VW2MoS8 (Pmm2): mean nearest-neighbour distance against biaxial strain in the (010) plane

Aim: find the biaxial strain in the (010) plane at which VW2MoS8 (Pmm2) has a mean nearest-neighbour distance of 2.373 Å, within 0.001 Å. Method: PBE+D3(BJ), run in VASP 6.6.1. The available settings are -1.5, -0.75, 0, +0.75 and +1.5 %, and no others.

Starting at 0 %, the value comes out at 2.378 Å. The value so far is too high. Since stretching a crystal usually moves its atoms apart, the next setting is -0.75 %, on the side this points to. It gives 2.373 Å. That meets the target of 2.373 Å within the tolerance, so no further runs are needed.